## Searching crystals that contain lead for a target effective electron mass

Target: an effective electron mass of 0.46 mₑ, within 0.02 mₑ. The candidates are 16 crystals that contain lead. Their effective electron mass is calculated one by one with GLLB-SC in GPAW. All structures had first been relaxed with PBEsol. Earlier calculations give the minimum direct gap of each candidate. The table lists them.

```
candidate                  minimum direct gap (eV)
PbSb2O6 (P-31m)                                3.8
TaPb2BiO6 (Amm2)                               3.3
MgPbSe2 (P3m1)                                 2.6
Li8PbO6 (R-3)                                  4.8
CdGePbS4 (I-4)                                 3.7
SnPbO3 (cubic perovskite)                      4.7
Mg3PbTe2Se2 (Cm)                               3.4
Si5PbN8 (F-43m)                                3.6
CdPbSe2 (P3m1)                                 2.6
Pb2SeS (P3m1)                                  2.1
SnPb2TeSe2 (I4mm)                              0.5
MgPbSe2 (R-3m)                                 1.8
BeCd2PbSe4 (Pmm2)                              2.0
Zn2Pb2Te2SeS (P3m1)                            2.1
Zn5PbTe5Se (P3m1)                              0.8
PbCO3 (Pnma)                                   5.7
```

Earlier results for crystals that contain lead show a trend. Those with a larger minimum direct gap mostly have a larger effective electron mass. This guides the choice. The rule applies only to crystals that contain lead. Si5PbN8 is calculated first. Its effective electron mass is 0.24 mₑ. This lies below the target. The search moves to a larger minimum direct gap. The candidate is Li8PbO6 (4.8 eV), and it gives 0.82 mₑ. Linear estimate: the target lies at a minimum direct gap of about 4.1 eV. Among those left, PbSb2O6 is closest, with 3.8 eV. It gives 0.46 mₑ. That is the crystal looked for. No further candidates are needed.